Using r2SCAN in VASP, we calculate the elastic constant C13 of 14 crystals that contain lead one after the other until one reaches 70.7 GPa within 3.0 GPa. The following table gives, for every candidate, the formation energy known from earlier calculations.

| candidate | structure | formation energy (eV/atom) |
|---|---|---|
| TiPbBi2O6 | R3 | -1.8698 |
| Rh3Pb2Te2 | R-3m | -0.2423 |
| CdPbP2 | I-42d | 0.0167 |
| ZrTiPb2O6 | P4/mmm | -2.6211 |
| LaAlPbO4 | I4mm | -2.8660 |
| CdPb2Te3 | P-3m1 | -0.4672 |
| PbTiO3 | P4mm | -2.5848 |
| MgSnPbS3 | P3m1 | -0.8517 |
| CdPbAs2 | I-42d | -0.0698 |
| Si2PbC3 | P6_3mc | 0.4640 |
| PbAs2O6 | P-31m | -1.4462 |
| Ir3Pb2Se2 | R-3m | -0.0921 |
| TaPbAsO6 | P312 | -2.0689 |
| BaAlPb | P-6m2 | -0.4608 |

The choice of the next candidate follows a trend seen in earlier results for crystals that contain lead: a higher formation energy mostly comes with a lower elastic constant C13.

For TiPbBi2O6, our first candidate, the calculation yields 56.9 GPa. Since the result falls short of the target, the next candidate has a lower formation energy. We take PbTiO3 (-2.5848 eV/atom) and find 72.0 GPa. This crystal matches the target 70.7 GPa and ends the search after two runs.